Which of the 9 crystals that contain germanium has a bulk modulus of 51 GPa, within 4 GPa? To answer this, candidates were calculated one after another with PET-OMat-S in UPET 0.3.1.

For reference, the previously calculated volume per atom of each candidate is given in the table.

\begin{tabular}{lrr}
\hline
candidate & structure & volume per atom (Å³) \\
\hline
Pd2SiGe & Pmn2\_1 & 15.8 \\
Fe2SiGe & P2\_1 & 11.8 \\
Si9GeSn2 & Cm & 22.9 \\
Ge9Pb & Imm2 & 25.7 \\
ZrNiGe & P6\_3mc & 16.1 \\
NbWSi2Ge2 & Cmmm & 15.1 \\
TaW2Si3Ge3 & I4mm & 14.9 \\
Si5GeSn2 & Amm2 & 24.3 \\
AlCo4Si3Ge4 & I-42m & 14.2 \\
\hline
\end{tabular}

Earlier data for crystals that contain germanium suggest that the volume per atom and the bulk modulus vary in opposite directions: where the volume per atom is larger, the bulk modulus is mostly lower. The choice of candidates followed this pattern. The initial candidate was Fe2SiGe, whose bulk modulus came out at 176 GPa. The result lies above the target. The next candidate, Si5GeSn2, has a larger volume per atom (24.3 Å³) and gave 66 GPa. With the result above the target, the search moved to Ge9Pb, whose volume per atom is larger at 25.7 Å³, and obtained 51 GPa. As the value lies within the tolerance, this is the crystal sought, found after three runs.